We want the pressure at which Na4IrRuO6 (C2) has a lattice parameter b of 9.3832 Å, to within 0.0070 Å. To find it we run vdW-DF-cx in SIESTA 5.4.2 at several settings. Only 0, 2, 4 and 6 GPa are available as settings for a run.

We start at 0 GPa and get 9.4363 Å. The current result is too high. It helps to recall that pressure usually shortens the lattice parameters. Following that, we moved to 4 GPa, with a result of 9.3377 Å. From the last two runs, a straight line predicts the target at roughly 2.2 GPa. The nearest setting on offer is 2 GPa. It yields 9.3842 Å. That meets the target: at 2 GPa the result is 9.3842 Å, after three runs in total.